## How the biaxial strain in the (010) plane can be chosen to give B5P3N2 (Imm2) a set minimum direct gap

The question for B5P3N2 (Imm2) is this: at which biaxial strain in the (010) plane does its minimum direct gap come to 1.9 eV, within 0.1 eV? Calculations with GFN1-xTB in tblite 0.8.0 will tell us. The calculations, however, can be carried out only at 0, +1, +2 and +3 %, so any answer has to come from among these settings.

We begin at 0 %, where the calculation yields 2.3 eV.

A value that is too high at an end of the range tells us which way to go, since settings exist on one side only. The next step is +2 %, and this run gives 2.1 eV.

Since the last step helped but did not reach the target, we go further, to +3 %, where the calculation gives 1.9 eV.

The result therefore lies close enough to the target of 1.9 eV, and we stop after three runs.